# Screening crystals of space group C2 for a required band gap

Among 11 crystals of space group C2, we want the one whose band gap lies within 0.100 eV of 6.099 eV. We calculate the band gap for one candidate at a time with vdW-DF-C09, using SIESTA. The candidates and their known mean atomic mass are listed below.

| candidate | mean atomic mass (u) |
|---|---|
| Mg10GeBi | 43.7 |
| NiSnP2Se6 | 71.3 |
| ZnGe2SnO7 | 40.1 |
| LiFeAs2O7 | 29.5 |
| LiGaAs2O7 | 30.8 |
| Mg10AlBi | 39.9 |
| SiGePb | 102.6 |
| NiGeP2Se6 | 66.7 |
| Si2CO6 | 18.2 |
| Al2Cu2SeS3 | 44.5 |
| TiGe4SnO12 | 36.1 |

Earlier results for crystals of space group C2 show that those with a higher mean atomic mass mostly have a smaller band gap. We use this to guide the choice of the next candidate.

The first candidate is Mg10AlBi, and its band gap comes out at 0.000 eV. To bring the value up toward the target, we try a lower mean atomic mass. Si2CO6, at 18.2 u, gives 6.115 eV. That result is within the tolerance, so this crystal is the one sought.